### Finding the thickness of a film with (10-10) faces that gives Cr2GaC (P6_3/mmc) a chosen density of states near the Fermi level

At what thickness of a film with (10-10) faces is the density of states near the Fermi level of Cr2GaC (P6_3/mmc) equal to 0.772 states/eV per atom, within 0.009 states/eV per atom? PBEsol calculations in the unnamed plane-wave code give the answer. Calculations can be done at 4.9, 7.4, 9.8 and 12.3 Å and at no other setting.

The search starts at 7.4 Å, with a result of 0.868 states/eV per atom.

Too high. One point gives no direction, so the next run is at 9.8 Å, with 0.834 states/eV per atom.

Right direction, too short a step. The next run goes on to 12.3 Å and gives 0.774 states/eV per atom.

The result lies within the tolerance, so no further run is needed.